Which pressure gives TiSnO3 (Amm2) a lattice parameter c of 5.61 Å, within 0.01 Å? Runs with PET-OMAD-S in UPET settle it. The search is limited to 0, 2.5, 5 and 10 GPa, as runs at other settings are not possible.

The search starts at 0 GPa, with a result of 5.77 Å. So far the result is too high. Because pressure usually shortens the lattice parameters, the search moves to 2.5 GPa, which gives 5.68 Å. The last two results, joined by a straight line, hit the target at about 4.4 GPa. A run at 5 GPa, the nearest setting, gives 5.62 Å. This meets the target of 5.61 Å within the tolerance, and the search ends after three runs.